Which of the crystals that contain cobalt has the desired density of states near the Fermi level?

Here, 10 crystals that contain cobalt are candidates for a density of states near the Fermi level of 0.41 states/eV per atom, with a tolerance of 0.04 states/eV per atom. Their densities of states near the Fermi level are calculated singly with PBE, run in SIESTA, until one fits. Relaxation of the crystal structures preceded these calculations and was carried out with PBEsol.

As a guide, the following table gives the mean atomic mass of each crystal, already known.

| candidate | structure | mean atomic mass (u) |
|---|---|---|
| CoNiSiGe | Pm | 55 |
| CoCu3Sn4 | P-3m1 | 91 |
| Ti3Co3SiGe2 | P-6 | 55 |
| Co2NiIr | P3m1 | 92 |
| Hf3Co3SiGe2 | P-6 | 98 |
| CoNiMoSi6 | P3m1 | 42 |
| InCoNi | P3m1 | 77 |
| Mn2CoNi | P4/mmm | 57 |
| CoNiSi4 | R-3m | 38 |
| CoNiPt4Ru2 | R-3m | 138 |

Previous results for crystals that contain cobalt reveal that the mean atomic mass and the density of states near the Fermi level tend to rise together, those with a higher mean atomic mass mostly having a higher density of states near the Fermi level. This helps to narrow the search. Beginning with CoNiPt4Ru2, the density of states near the Fermi level is found to be 1.42 states/eV per atom. With the value above the target, Mn2CoNi is chosen for its lower mean atomic mass of 57 u. Its result is 0.78 states/eV per atom. Since the value is too high, the next candidate should have a lower mean atomic mass. CoNiSi4, with 38 u, gives 0.18 states/eV per atom. The target should lie near a mean atomic mass of 45 u, by a straight line through the last two results. CoNiMoSi6 has 42 u, the nearest value left. The calculation gives 0.32 states/eV per atom. Too low, then. Moving to a higher mean atomic mass leads to CoNiSiGe (55 u), for which the calculation returns 0.38 states/eV per atom. This crystal is therefore the one sought, and the search ends here.